Screening crystals that contain oxygen for a specified density

Of 9 crystals that contain oxygen, which reaches a density of 2.23 g/cm³, within 0.20 g/cm³? Calculations with PBE in the unnamed code answer this, one candidate at a time.

The mean atomic mass of each candidate is already known:

```
candidate         mean atomic mass (u)
Nb2SiO3 (Amm2)                      44
Si2O (Fmmm)                         24
SiO2 (Pbam)                         20
Zn2Ga2O3 (P3m1)                     45
Sn2PbO2 (P4/mmm)                    95
La2O (P-3m1)                        98
Mg8O7 (Fm-3m)                       20
SrTaO2 (P4/mmm)                     75
AlGa3O6 (P1)                        33
```

Among crystals that contain oxygen, those with a higher mean atomic mass have mostly had a higher density in earlier results, and the search uses this. The search starts with AlGa3O6, which gives 4.66 g/cm³. Too high. Next is a crystal with a lower mean atomic mass: SiO2, at 20 u. It gives 2.33 g/cm³. That is close enough to the target, and this crystal is the one looked for.